### Target transverse strain of TiCoNiSi6 (P3m1): scan over strain along [1-100] under uniaxial stress

This search looked for the strain along [1-100] under uniaxial stress at which TiCoNiSi6 (P3m1) had a transverse strain of −0.641 %, within 0.070 %. All runs used AM05 in SIESTA. Only the settings -2, -1, +1 and +2 % were accessible to the calculations.

The first run, at −2 %, gave 0.661 %. So far the value had been too high. It is established that a crystal that is stretched in one direction usually shrinks across it, so +1 % was chosen for the next run, and it gave −0.335 %. Drawing a straight line through the last two results gave about +1.9 % for the target. The run at +2 %, the nearest possible setting, gave −0.667 %. This was close enough to the target, and we stopped the search at that point.